The biaxial strain in the (0001) plane at which YScInN3 (P-3m1) attains a volume per atom of 13.68 Å³, within 0.03 Å³, is sought through calculations with PBE in VASP 6.6.1. The runs are restricted to 0, +1, +2 and +3 %.

A first calculation at 0 % yields 13.10 Å³.

With the current value too low, the search moves to +2 %, because stretching a crystal usually gives it more volume. This setting gives 13.49 Å³.

By a straight line through the two latest runs, the target lies at about +3.0 %, so +3 % is next, giving 13.69 Å³.

The result matches the target of 13.68 Å³ within the tolerance, so the search ends after three runs.

The runs are tabulated below in order of execution.

| strain (%) | volume per atom (Å³) |
|---|---|
| 0 | 13.10 |
| 2 | 13.49 |
| 3 | 13.69 |